**Finding the biaxial strain in the (001) plane at which CsI (rock salt) reaches a target in-plane stress**

This section seeks the biaxial strain in the (001) plane that brings the in-plane stress of CsI (rock salt) to −0.435 GPa, within 0.090 GPa. The calculations are done with PBE+D3(BJ) in CP2K. Within this work, runs are possible at -3, -1.5, +1.5 and +3 % and at no other settings.

With +3 % as the first setting, the result is 0.666 GPa. It is known that more stretching needs more tensile stress. With the present value too high, the next run therefore uses +1.5 %, which yields 0.375 GPa. Linear estimation from the last two runs gives about −2.7 %. Of the available settings, −3 % lies nearest, and it yields −1.077 GPa. According to a linear estimate from the last two runs, the target lies near −1.0 %. The closest available setting, −1.5 %, gives −0.476 GPa. Since this result is close enough to the target of −0.435 GPa, the search ends.